This memo records a search among 13 point defects in crystals that contain aluminium for a substitution energy of 1.36 eV within 0.05 eV, calculating one candidate at a time with PBE in GPAW.

For each candidate, change in volume per atom is already available from earlier calculations:

| candidate | crystal structure | defect | change in volume (%) |
|---|---|---|---|
| AlCo | P4/mmm | Ge-doped, −0.5% biaxial strain in the (001) plane, cell of 32 atoms | 0.490 |
| Li9Al4 | C2/m | Zn-doped, cell of 26 atoms | -0.593 |
| Al3AsP2 | P3m1 | Sb-doped, cell of 48 atoms | 1.540 |
| ZnAl4Pd | I222 | Ga-doped, −1.2% biaxial strain in the (100) plane, cell of 24 atoms | 0.265 |
| Al4SbAsP2 | P-42m | Ge-doped, cell of 32 atoms | 0.991 |
| AlInP2 | R3m | Zn-doped, cell of 28 atoms | -1.968 |
| AlCu3 | P4/mmm | Sn-doped, cell of 32 atoms | 1.976 |
| Al2NiCu2Ag | P4mm | Au-doped, cell of 24 atoms | 2.570 |
| AlGaSbAs | R3m | Ge-doped, cell of 28 atoms | 1.063 |
| AlIn | R-3m | Si-doped, cell of 32 atoms | -1.754 |
| SrAl4 | I4/mmm | Y-doped, cell of 25 atoms | -2.088 |
| Al2PN | C222 | Se-doped, +0.8% biaxial strain in the (110) plane, cell of 32 atoms | 0.328 |
| Al2CdTe4 | I-4 | Sn-doped, cell of 35 atoms | 1.959 |

The choice of candidate follows a trend seen in earlier results for point defects in crystals that contain aluminium. There, a larger change in volume per atom mostly comes with a higher substitution energy. The search starts with Ge-doped AlCo, which gives 0.98 eV. To raise the value, a crystal with a larger change in volume per atom is taken: Sb-doped Al3AsP2, at 1.540 %. Its result is 1.35 eV. This crystal is the one sought. The search is complete.